How to tune the mean nearest-neighbour distance of Zr8Mo4CN3 (P-3m1) through the pressure

At which pressure does the mean nearest-neighbour distance of Zr8Mo4CN3 (P-3m1) reach 2.4035 Å? We allow a tolerance of 0.0030 Å and find the answer with PET-OMAD-S calculations in UPET. To answer this, we work with a short list of settings: 0, 4, 8 and 16 GPa. No other settings can be used for the runs.

We begin at 0 GPa. This first run gives 2.4207 Å. At this point the result is too high. Here a basic fact helps us: pressure usually brings the atoms closer together. Following it, we choose 8 GPa for the next run and obtain 2.3892 Å.

If we draw a straight line through the last two results, it meets the target at roughly 4.4 GPa. We take the closest available setting, 4 GPa, and get 2.4042 Å. That result lies within the tolerance, and we can stop here. The search took three runs.